Search over biaxial strain in the (0001) plane for a chosen volume per atom of BN (P-6m2)

The aim is to find the biaxial strain in the (0001) plane that brings the volume per atom of BN (P-6m2) to 8.3 Å³, with a tolerance of 0.1 Å³. Runs were done with rev-vdW-DF2 in VASP. Calculations can be carried out at -3, -1.5, 0, +1.5 and +3 % only.

At 0 %, a value of 8.8 Å³ is obtained. The value so far is too high. Since stretching a crystal usually gives it more volume, the next run uses −3 %, which gives 8.3 Å³. That lies within the tolerance, and no further runs were needed.